This memo reports a search for the pressure at which CSO (R3m) has an effective hole mass of 3.1 mₑ, to within 0.1 mₑ. All runs use HSE06+D3 in VASP 6.6.1. Runs are available only at 0, 1.5, 3 and 4.5 GPa.

The first run, at 0 GPa, gives 4.1 mₑ.

The first run used the setting at one end of the range, and its value came out too high. Only settings on one side remain, so 3 GPa is next. It gives 2.7 mₑ.

A straight line through the last two runs reaches the target at about 2.1 GPa. The nearest available setting is 1.5 GPa, which gives 3.1 mₑ.

This lies within tolerance of the target of 3.1 mₑ, and the search ends after three runs.

Run log, in chronological order:

```
pressure (GPa),hole mass (mₑ)
0,4.1
3,2.7
1.5,3.1
```